Target: a density of 8.60 g/cm³ for NbN (NiAs type), with a tolerance of 0.01 g/cm³. We vary the biaxial strain in the (0001) plane and calculate each case with PBEsol in the unnamed plane-wave code. Any run has to use one of -0.8, 0, +0.8 and +1.6 %. Settings in between are not available.

At 0 % the result is 8.51 g/cm³.

The value so far is too low. Since stretching a crystal usually lowers its density, the next setting to try is -0.8 %, and it gives 8.61 g/cm³. The result matches 8.60 g/cm³ within the tolerance, which ends the search after two runs.